### Looking through crystals that contain barium for a given bulk modulus

Here 9 crystals that contain barium are checked one at a time for a bulk modulus of 188.16 GPa, to within 4.00 GPa, using WC in SIESTA. For reference, the table below gives the volume per atom of the candidates, taken from earlier calculations.

```
candidate	structure	volume per atom (Å³)
BaAg2Se2	I4/mmm	24.371
BaNbO3	cubic perovskite	13.638
BaLi2O2	I4_1/amd	15.757
BaAu2O2	I4_1/amd	18.649
BaTi2SnO6	Amm2	12.838
Ba2TiPbO6	Fm-3m	14.150
BaCu2Se2	I4/mmm	21.158
BaS2	C2/c	28.622
BaSrPb2O6	Fm-3m	15.949
```

Earlier results for crystals that contain barium show that those with a larger volume per atom mostly have a lower bulk modulus. We use this to choose the next candidate.

The search opens with BaS2, whose bulk modulus is 41.25 GPa. That is too low, so next is a crystal with a smaller volume per atom. This is BaNbO3, at 13.638 Å³, and it gives 188.53 GPa. That matches 188.16 GPa within the tolerance, so this is our crystal.